# Crystals that contain gallium screened for band gap

The task is to identify which of 8 crystals that contain gallium has a band gap within 0.2 eV of 3.6 eV, calculating the band gap with HSE06 in the unnamed code for one candidate at a time. The table below lists the mean nearest-neighbour distance of every candidate, taken from earlier calculations.

```
candidate          mean nearest-neighbour distance (Å)
YGaO3 (R-3c)                                      2.01
Zn2GaNO2 (Cmc2_1)                                 1.92
GaWS4 (C2/m)                                      2.33
AlGaPN (I-4m2)                                    2.29
TaGaO4 (P2/c)                                     1.93
GaB2SbAs2 (P3m1)                                  2.15
AlGa3GeSb2Te (Cm)                                 2.54
Nb2GaC (R3m)                                      2.33
```

Among crystals that contain gallium, a larger mean nearest-neighbour distance has mostly gone with a smaller band gap in earlier results, and the search uses this as a guide.

The search begins with Nb2GaC, which gives 0.0 eV.

That is too low, so a crystal with a smaller mean nearest-neighbour distance comes next: YGaO3, with a mean nearest-neighbour distance of 2.01 Å. It gives 5.9 eV.

Joining the last two results by a straight line gives a mean nearest-neighbour distance of roughly 2.13 Å. Among those left, GaB2SbAs2 is nearest at 2.15 Å. It yields 1.0 eV.

After three runs, the search ends without a match. The results and the guiding rule place the required mean nearest-neighbour distance between 2.01 Å and 2.15 Å, but no untried candidate falls in that interval. The nearest value came from YGaO3, with 5.9 eV.